Calculations with SevenNet-l3i5 in SevenNet were run on one candidate at a time to find which of 11 crystals with the cubic perovskite structure had a bulk modulus of 203.04 GPa, within 7.00 GPa.

Values of mean nearest-neighbour distance for each candidate, taken from earlier calculations, were as follows.

```
candidate  mean nearest-neighbour distance (Å)
SrTiO3                                  2.1352
SrNbO3                                  2.2148
RbNiF3                                  2.2387
CsHgF3                                  2.5266
KPbCl3                                  3.0842
YAlO3                                   2.0135
AlCoO3                                  1.9623
NiBiO3                                  2.0596
HfGeO3                                  2.2138
AlInO3                                  2.0122
ScAlO3                                  1.9750
```

Among crystals with the cubic perovskite structure, a larger mean nearest-neighbour distance had mostly gone with a lower bulk modulus in earlier results, and the choice was guided by this. The first candidate was KPbCl3, with a bulk modulus of 20.93 GPa. Being too low, the value called for a crystal with a smaller mean nearest-neighbour distance. HfGeO3, at 2.2138 Å, was chosen and gave 171.08 GPa. The last two results, joined by a straight line, suggested a mean nearest-neighbour distance of about 2.0285 Å. The next run was therefore for YAlO3, at 2.0135 Å, and gave 199.33 GPa. This crystal was accepted as the one sought, which ended the search.